Using UPET 0.3.1 with PET-OMat-S, we search for the biaxial strain in the (001) plane at which Pb6Te3SeS2 (Pmmm) reaches a density of 7.523 g/cm³, within 0.010 g/cm³. Calculations are available only at the following settings: -1.5, -0.75, 0, +0.75 and +1.5 %.

The first run, at 0 %, gives 7.652 g/cm³. The value so far is too high. Since stretching a crystal usually lowers its density, the next setting should lie on the side this indicates, so we try +0.75 %. It gives 7.586 g/cm³. A linear estimate from the last two runs puts the target at about +1.47 %. The nearest setting we can use is +1.5 %, and it gives 7.521 g/cm³. The result lies within the tolerance, so no further runs are needed.